### Matching a target formation energy within crystals of four elements

Calculations with PBE in Quantum ESPRESSO are used, one candidate at a time, to find which of 9 crystals of four elements reaches a formation energy of −2.56 eV/atom, allowing 0.10 eV/atom.

Earlier calculations have already provided the mean nearest-neighbour distance of every candidate, summarised in the table that follows.

```
candidate,structure,mean nearest-neighbour distance (Å)
Ca2MgMoO6,I4/m,2.036
La4NiPdO8,C2/m,2.144
CdNi2Au2Ge,P-6m2,2.619
Y2MgAg2Sn,P3m1,2.908
Y2ScAlO6,P-6m2,2.027
Nb3VCN3,Pmm2,2.135
Hf2Ti2CN3,R3m,2.199
NbRuCN,P3m1,2.089
HfTi3WC5,R3m,2.190
```

Earlier results for crystals of four elements point to a tendency for the formation energy to be higher when the mean nearest-neighbour distance is larger, and the search makes use of this.

The first candidate is HfTi3WC5, with a calculated formation energy of −0.74 eV/atom. To bring the result down, a crystal with a smaller mean nearest-neighbour distance is needed, and Ca2MgMoO6, with a mean nearest-neighbour distance of 2.036 Å, gives −2.62 eV/atom. The value is close enough to the target of −2.56 eV/atom, so the search ends with this crystal.